HSE06@PBE calculations in GPAW, done one candidate at a time, are used to find which of 12 crystals that contain oxygen has a band gap within 0.1 eV of 7.6 eV. The structures were not relaxed with the method used for these calculations. They come from an earlier relaxation with PBE. We already have the mean atomic mass for each crystal, as follows.

| candidate | mean atomic mass (u) |
|---|---|
| Al2O3 (R-3c) | 20 |
| BaSrSb4O12 (P2/m) | 50 |
| ZnSnO3 (R-3) | 46 |
| CaZrO3 (P4mm) | 36 |
| WSnO5 (I4mm) | 55 |
| La2YAl3O9 (P-3m1) | 39 |
| SrCaMo2O8 (I-4) | 37 |
| Si3SnO8 (Pmmm) | 28 |
| GaInP6O18 (P1) | 25 |
| Cs6IBrO2 (P4/mmm) | 104 |
| TaGaO4 (Pmc2_1) | 52 |
| AlBiO3 (R-3c) | 57 |

Earlier results for crystals that contain oxygen show that those with a higher mean atomic mass mostly have a smaller band gap, and we use this to guide the choice.

TaGaO4 is the first candidate. Its result is 4.7 eV. The result is too low. Going to a lower mean atomic mass leads us to Al2O3 (mean atomic mass 20 u), with a result of 7.7 eV. This crystal therefore meets the target of 7.6 eV, and the search is complete.